## Finding the biaxial strain in the (010) plane that gives ZrCu (Cm) the wanted density

Task: find the biaxial strain in the (010) plane at which the density of ZrCu (Cm) reaches 7.729 g/cm³, within 0.020 g/cm³. We answer this with PET-OMAD-S calculations in UPET 0.3.1. You can run the calculation at -3, -1.5, 0, +1.5 and +3 %, but at no other setting.

At +1.5 %, the first run gives 7.523 g/cm³.

The current value is too low. Because stretching a crystal usually lowers its density, the next setting is 0 %. This run gives 7.620 g/cm³.

From the last two runs, a straight line points to about -1.7 %. We use -1.5 %, the nearest available setting. The result is 7.716 g/cm³.

This is within the tolerance, so the search ends.